From 8 sheets that contain selenium, a crystal is to be identified whose net spin moment per atom is 0.132 μB, within 0.004 μB. The net spin moment per atom is obtained one candidate at a time from PBE+D3(BJ) calculations in GPAW. The values of density of states near the Fermi level from earlier calculations are collected in the following table.

| candidate | form | DOS within 0.2 eV of the Fermi level (states/eV per atom) |
|---|---|---|
| HfTaVSe6 | 2 layers | 0.45 |
| Hf2VSe6 | 2 layers | 0.47 |
| TiVTe2Se2 | 2 layers | 0.54 |
| Cr2SeS2 | parallel, S over S | 0.68 |
| VPtSe3S | 2 layers | 0.38 |
| V4Te2Se3S3 | single layer | 0.55 |
| VSnSeS3 | single layer | 0.48 |
| HfVSe4 | 2 layers | 0.44 |

Earlier results for sheets that contain selenium show that those with a higher density of states near the Fermi level mostly have a larger net spin moment per atom. This guides the choice of candidates. Starting with TiVTe2Se2, the calculated net spin moment per atom is 0.223 μB. As the value exceeds the target, the next candidate should have a lower density of states near the Fermi level. This is VSnSeS3, at 0.48 states/eV per atom, which gives 0.145 μB. The last two results, joined by a straight line, point to a density of states near the Fermi level of about 0.47 states/eV per atom. The nearest candidate left is Hf2VSe6 (0.47 states/eV per atom), which gives 0.130 μB. The result matches the target of 0.132 μB within the tolerance, so this crystal is the one looked for, found after three runs.